At which share of Sn replaced by Si does the lattice parameter a of GeSn (Pmma) reach 4.0450 Å, within 0.0200 Å? Calculations with AM05 in VASP answer this. For this question the available settings are 0, 25, 50, 75 and 100 %. No other values can be computed.

The search starts at 50 %, with a result of 4.1478 Å.

The value is above the target, and a single run does not show which way to go. A second run at 75 % gives 4.0411 Å.

This is within the tolerance of the target, so the search ends after two runs.

Interpolated between the runs, the setting that gives exactly 4.0450 Å is close to 74.1 %.